Biaxial strain in its plane as a control parameter for the work function of TaS2 (single layer)

For TaS2 (single layer), the biaxial strain in its plane is sought at which the work function comes to 6.103 eV, with a tolerance of 0.005 eV. Each run is an MS2 calculation in GPAW. Calculations are available only at -2, -1, 0, +1 and +2 %.

The first run, at +1 %, gives 6.083 eV.

A value below the target after one run leaves the direction open, so the next run is placed at +2 %. The result is 6.106 eV. This meets the target 6.103 eV within the tolerance, and no further run is needed.